Among 12 films that contain aluminium, one with an ionisation energy of 5.4 eV, within 0.1 eV, was sought. Candidates were calculated one after another with HSE06@PBE, using GPAW 26.7.0. The calculations used structures previously relaxed with PBE.

Below, each candidate is listed with its band gap, taken from earlier calculations.

| candidate | crystal structure | film | band gap (eV) |
|---|---|---|---|
| LiAlO2(001) | P4_12_12 | 4.7 Å | 5.08 |
| YAlGaN3(100) | P2_1 | 10.2 Å | 2.94 |
| AlGa3AsP3(010) | Cm | 7.9 Å | 1.96 |
| AlBiO3(100) | C2/m | 11.8 Å | 3.66 |
| Li3Al2GaO6(10-10) | P31m | 13.9 Å | 3.47 |
| Al2CO(11-20) | P-6m2 | 5.2 Å | 2.63 |
| Al2InAs3(11-20) | P3m1 | 6.2 Å | 1.04 |
| Al3GaO6(100) | – | 12 Å, Ga at the surface | 5.29 |
| Al2InN3(11-20) | – | 10 Å, In at the surface | 2.16 |
| AlGaInAs3(010) | Imm2 | 8.3 Å | 1.70 |
| InAlN2(11-20) | P3m1 | 8.3 Å | 1.98 |
| Al3InP4(11-20) | P3m1 | 9.9 Å | 2.31 |

Among films that contain aluminium, a larger band gap had mostly gone with a higher ionisation energy in earlier results. The choice was guided by this. Al3GaO6(100) was calculated first. Its ionisation energy was 8.5 eV. A candidate with a smaller band gap was needed because the result was too high. AlGaInAs3(010), with 1.70 eV, gave 5.4 eV. With this result the crystal sought was found, and no further candidates were calculated.